### A target formation energy among crystals of space group P4/nmm

Problem: which of 13 crystals of space group P4/nmm has a formation energy of −0.62 eV/atom, within 0.07 eV/atom? The formation energy is calculated with PBE+U in VASP, one candidate at a time. The mean atomic mass is already known for each candidate and is listed below.

| candidate | mean atomic mass (u) |
|---|---|
| LiNi2O2F | 29.22 |
| Cd2FeSiO5 | 43.19 |
| Mg2CrGeO5 | 28.14 |
| Ni3SiO5 | 31.57 |
| GdRh2As2 | 102.58 |
| CsRbNi2F8 | 40.65 |
| DyCrAgO4 | 55.19 |
| Na2MnSiO5 | 23.22 |
| EuPt2Bi2 | 192.02 |
| EuZn2Sn2 | 104.03 |
| EuAl2Au2 | 119.97 |
| LiScMn2O4 | 28.22 |
| Mn2CdSiO5 | 36.71 |

The choice is guided by earlier results for crystals of space group P4/nmm: in these, a higher mean atomic mass mostly comes with a higher formation energy.

First candidate: GdRh2As2, with −0.86 eV/atom. To raise the result, EuAl2Au2 is taken next, with a higher mean atomic mass of 119.97 u. It gives −0.66 eV/atom. This crystal meets the target −0.62 eV/atom within the tolerance, so it is the one sought. The search ends after two runs.